The question is at which share of Lu replaced by Sc the mean nearest-neighbour distance of Lu8Te (P-62m) reaches 3.165 Å, within 0.008 Å. I answer it with r2SCAN calculations in VASP 6.6.1. For this check, calculations are possible at 0, 37.5, 62.5, 87.5 and 100 % only, and I cannot add intermediate settings.

My first setting was 100 %, which gives 3.059 Å. I began at one end of the available settings. The value was too low, so the only settings left to try were on one side, and I continued with 87.5 %. It gave 3.065 Å. Since the change went the right way but fell short, the next setting is 62.5 %, further along. Result: 3.111 Å. A linear estimate from the last two points puts the target near 33 %. I ran the closest setting, 37.5 %, and got 3.166 Å. The result is within tolerance of the target, so no further runs are needed. Total: four runs.

All runs from the steps above appear below in chronological order.

\begin{tabular}{lr}
\hline
share replaced (\%) & mean nearest-neighbour distance (Å) \\
\hline
100 & 3.059 \\
87.5 & 3.065 \\
62.5 & 3.111 \\
37.5 & 3.166 \\
\hline
\end{tabular}